Target formation energy among crystals that contain lead

The search covers 12 crystals that contain lead and looks for a formation energy of -1.5096 eV/atom within 0.1000 eV/atom. Each candidate is calculated in turn with MACE-MPA-0 in MACE 0.3.16.

The following volumes per atom come from earlier calculations on the candidates.

| candidate | volume per atom (Å³) |
|---|---|
| Pb6O (P-31c) | 27.78 |
| La8Sn5Pb (I-4) | 33.71 |
| Ti2SnPbO6 (P4/mmm) | 12.42 |
| Zr2HfPb3O9 (Pm) | 15.04 |
| Si4Ge3Sn3PbC5 (Pm) | 17.46 |
| RbPb2IO6 (Fm-3m) | 17.35 |
| Nb2SnPb3O9 (P4/mmm) | 14.01 |
| SnPb3Te2S2 (P4/mmm) | 31.11 |
| BaAl2PbO6 (R32) | 11.68 |
| CaHfTiPbO6 (P-42c) | 12.87 |
| GaPb2SbO6 (P4/mmm) | 13.17 |
| SrMnPbBi (I4/mmm) | 30.11 |

Within crystals that contain lead, candidates with a larger volume per atom have mostly shown a higher formation energy in earlier results, which directs the selection.

1. First, CaHfTiPbO6 is calculated. Its formation energy is -2.9728 eV/atom.
2. Too low. A candidate with a larger volume per atom is next, Pb6O (27.78 Å³), which gives -0.1771 eV/atom.
3. Next, with a smaller volume per atom: Si4Ge3Sn3PbC5 (17.46 Å³), giving 0.4630 eV/atom.
4. Against the rule of thumb, Si4Ge3Sn3PbC5 moved the result away from the target. Volume per atom alone does not decide, and the search goes on. Next, with a smaller volume per atom: GaPb2SbO6 (13.17 Å³), giving -1.5007 eV/atom.

The search stops here, since this crystal matches -1.5096 eV/atom.